# Biaxial strain in the (0001) plane needed for the target minimum direct gap of WTeSe (P-6m2)

We look for the biaxial strain in the (0001) plane at which WTeSe (P-6m2) has a minimum direct gap of 0.678 eV, within 0.010 eV. All runs use LDA (VWN) in FLEUR MaX-R8.1. All calculations use structures relaxed with rev-vdW-DF2. At present, runs can be done only at -1, -0.5, 0, +0.5 and +1 %.

Starting at 0 % gives 0.649 eV. This falls short of the target. To learn the direction, we run at -1 % and get 0.778 eV. The target lies between the results at -1 % and 0 %, so the next run is at -0.5 %, between them. It gives 0.712 eV. The search ends without a match. Between the neighbouring settings -0.5 % and 0 % the result crosses 0.678 eV, but neither falls within tolerance. 0 % comes closest, with 0.649 eV, and a straight line between the two gives about -0.23 %.